**The biaxial strain in the (0001) plane at which Pt3Te4 (R-3m) reaches a desired density**

To find where the density of Pt3Te4 (R-3m) comes to 11.115 g/cm³, within 0.010 g/cm³, we vary the biaxial strain in the (0001) plane and calculate each setting with PBE+D3(BJ) in VASP 6.6.1. Only the settings 0, +1, +2 and +3 % are available for calculation.

A first calculation at 0 % yields 11.300 g/cm³.

The value so far is too high. Since stretching a crystal usually lowers its density, the next run moves to +1 %, which gives 11.207 g/cm³.

A linear estimate from the last two results points to about +2.0 %. We run the closest setting, +2 %, and get 11.112 g/cm³.

That meets the target of 11.115 g/cm³ within the tolerance, so no further runs are needed.